Choosing from crystals that contain chromium by mean nearest-neighbour distance

To find which of 13 crystals that contain chromium comes within 0.020 Å of a mean nearest-neighbour distance of 2.069 Å, I ran SevenNet-l3i5 in SevenNet for one candidate at a time. The table gives the known mean atomic mass of each candidate.

```
candidate  structure  mean atomic mass (u)
HfCr2WN4        P3m1                    65
La2CrFeO6     P4/mmm                    48
MgCr2O4         Cmcm                    27
Cr4BC           I422                    38
Ta5CrN6        P-31m                    87
TaCrCN           R3m                    65
Ti4Cr3N7        C2/m                    32
CrW2MoN4          Cm                    71
HfCr2CN2        P3m1                    54
CrAgSe2          R3m                    79
CrAgTe2          R3m                   104
CrAgS2           R3m                    56
ZnCr4SiC2      P-6m2                    41
```

In earlier results for crystals that contain chromium, the mean nearest-neighbour distance was mostly larger where the mean atomic mass was higher. I took this as the guide for the search. First candidate: La2CrFeO6, giving 2.127 Å. The result is above the target, so I took ZnCr4SiC2, with a lower mean atomic mass of 41 u. It gives 2.125 Å. Too high. I moved to a lower mean atomic mass with Cr4BC (38 u), which gives 2.155 Å. Against the rule of thumb, Cr4BC moved the value away from the target. The mean atomic mass evidently does not decide alone. I continued from there. Since the value is too high, the next choice is MgCr2O4, whose mean atomic mass is lower at 27 u. The result is 2.014 Å. A straight line through the last two results puts the target at a mean atomic mass of about 31 u. Of those left, Ti4Cr3N7 comes nearest (32 u), and it gives 2.063 Å. So this crystal is the one that was wanted, and no further candidates need to be checked.